The question is at which thickness of a hydrogen-capped film with (110) faces the band gap of SiC (zinc blende) reaches 3.47 eV, within 0.02 eV. We answer it with GLLB-SC calculations in GPAW. The atoms sit where a prior PBE relaxation put them. Any run has to use one of 6.2, 7.7, 9.3 and 10.8 Å. Settings in between are not available.

The first run, at 6.2 Å, gives 4.13 eV. The first run used an end of the available range and gave a value above the target. Only settings on one side remain, so 7.7 Å is run next. It gives 3.53 eV. That step went the right way but not far enough, so we go on to 10.8 Å. It gives 3.16 eV. The target lies between the results at 7.7 Å and 10.8 Å, so we try 9.3 Å in between. It gives 3.47 eV. This is close enough to 3.47 eV, within the tolerance. The search ends after four runs.